## Screening crystals of two elements for a desired minimum direct gap

Among 14 crystals of two elements, one with a minimum direct gap of 3.746 eV within 0.200 eV is sought. Candidates are calculated one after the other with r2SCAN0 using VASP. Structural relaxation had been carried out beforehand with r2SCAN, and the resulting structures were used without further change.

The following table lists the known mean atomic mass of each candidate.

| candidate | structure | mean atomic mass (u) |
|---|---|---|
| MgSe | NiAs type | 52 |
| Nb2O5 | Pbam | 38 |
| CdS | zinc blende | 72 |
| BeO | P4_2/mnm | 13 |
| GaS | Pnnm | 51 |
| Si5Sn3 | Pmm2 | 62 |
| MgO | NiAs type | 20 |
| MgTe | NiAs type | 76 |
| AlN | P6_3/mmc | 20 |
| ZnTe | wurtzite | 96 |
| Si7C | I-42m | 26 |
| HfO2 | Pca2_1 | 70 |
| InS | Pnnm | 73 |
| MgS | NiAs type | 28 |

Earlier results for crystals of two elements show that those with a higher mean atomic mass mostly have a smaller minimum direct gap. This tendency guides the choice of candidates here.

For Si5Sn3, the first crystal considered, the minimum direct gap comes out as 1.123 eV. Since the result falls short of the target, the next candidate is chosen with a lower mean atomic mass. This is Nb2O5, with a mean atomic mass of 38 u, and its calculation yields 5.068 eV. The straight line defined by the last two results reaches the target at a mean atomic mass of approximately 46 u. The next calculation is therefore made for GaS, whose mean atomic mass of 51 u is closest, and gives 3.695 eV. With this result, the crystal sought has been found, the target of 3.746 eV having been met after three runs.